The volume per atom of GeBi2Te4 (R-3m) versus the pressure, and where it meets the target

Using rVV10 in Quantum ESPRESSO, I searched for the pressure at which GeBi2Te4 (R-3m) has a volume per atom of 32.30 Å³, within 0.20 Å³. Keep in mind that calculations could only be done for 0, 2, 4 and 8 GPa.

Starting at 8 GPa, the result is 29.24 Å³.
Here the physics helps: pressure lowers the volume per atom. With the current value too low, the search moves to 4 GPa, giving 31.05 Å³.
The last two results, joined by a straight line, hit the target at roughly 1.2 GPa. So next is 2 GPa, giving 32.23 Å³.
With that, the target is met within tolerance and no further runs are needed.